Calculations with PBEsol in VASP 6.6.1 determine the change in volume per atom of 14 indium-doped crystals that contain selenium, one at a time, until one comes to -1.01 %, within 0.10 %. The following values of distance to the site's neighbours come from earlier calculations on the candidates.

| candidate | crystal structure | defect | mean distance to neighbours (Å) |
|---|---|---|---|
| SnPbSeS | R3m | In-doped, cell of 28 atoms | 2.8707 |
| TlMo3Se3 | P6_3/m | In-doped, cell of 28 atoms | 3.4606 |
| GaCuSe2 | I-42d | In-doped, cell of 32 atoms | 2.5872 |
| ZnHgTeSe | R3m | In-doped, cell of 28 atoms | 2.6980 |
| GeSn2Te2Se | P3m1 | In-doped, cell of 24 atoms | 3.1270 |
| Cd4Se3S | P-43m | In-doped, cell of 32 atoms | 2.6111 |
| Zn2SeS | P-4m2 | In-doped, cell of 32 atoms | 2.5911 |
| Cd2SeS | P3m1 | In-doped, cell of 36 atoms | 2.5807 |
| Mg2CdSnSe4 | P4/mmm | In-doped, cell of 32 atoms | 2.8304 |
| Mg3Zn3Se5O | R3 | In-doped, cell of 24 atoms | 2.3480 |
| MgCd3Se2S2 | Cmm2 | In-doped, cell of 32 atoms | 2.5889 |
| Mg3SeS2 | P3m1 | In-doped, cell of 24 atoms | 2.6741 |
| ZnSe | P6_3mc | In-doped, cell of 36 atoms | 2.6807 |
| Zn2CdSeS2 | P3m1 | In-doped, cell of 24 atoms | 2.6180 |

Among indium-doped crystals that contain selenium, a larger distance to the site's neighbours has mostly gone with a smaller change in volume per atom in earlier results. The search uses this to pick the next candidate.

The first candidate is In-doped MgCd3Se2S2, with a change in volume per atom of 1.70 %. This is too high, so a crystal with a larger distance to the site's neighbours is next: In-doped SnPbSeS, at 2.8707 Å. It gives -0.59 %. With the value too high, the next candidate is In-doped GeSn2Te2Se, with a larger distance to the site's neighbours (3.1270 Å). It yields -1.06 %. This is the crystal that was looked for, and the search ends.